This section searches 12 crystals that contain gallium for a crystal with a band gap of 0.543 eV, to within 0.100 eV. Each candidate in turn is calculated in GPAW 26.7.0 with PBEsol. For the structures themselves, a prior relaxation with LDA was used.

The table below lists the mean atomic mass of each candidate, which is already known.

```json
[
  {"candidate": "AlGa2In3N6", "structure": "P31m", "mean atomic mass (u)": 50},
  {"candidate": "Lu2ScGaSe6", "structure": "P-6m2", "mean atomic mass (u)": 94},
  {"candidate": "GaCuO2", "structure": "P6_3/mmc", "mean atomic mass (u)": 41},
  {"candidate": "ScGaIn2O6", "structure": "R3", "mean atomic mass (u)": 44},
  {"candidate": "Lu2ScGaS6", "structure": "P-6m2", "mean atomic mass (u)": 66},
  {"candidate": "LiGaO2", "structure": "R-3m", "mean atomic mass (u)": 27},
  {"candidate": "Ga3AlAs4", "structure": "P-4m2", "mean atomic mass (u)": 67},
  {"candidate": "ScGaN2", "structure": "R-3m", "mean atomic mass (u)": 36},
  {"candidate": "GaGeSbSe4", "structure": "I-4m2", "mean atomic mass (u)": 83},
  {"candidate": "Ga2Cd3SnO8", "structure": "Cm", "mean atomic mass (u)": 52},
  {"candidate": "Ga2InAs3", "structure": "Imm2", "mean atomic mass (u)": 80},
  {"candidate": "Y3AlGaIn3N8", "structure": "Cm", "mean atomic mass (u)": 51}
]
```

Earlier results for crystals that contain gallium show that those with a higher mean atomic mass mostly have a smaller band gap. This trend guides the choice of candidates.

We begin with AlGa2In3N6, which gives 0.683 eV.

This is too high, so a crystal with a higher mean atomic mass comes next: Ga2Cd3SnO8, with 52 u. It gives 0.482 eV.

This crystal is the one sought, and the search ends after two runs.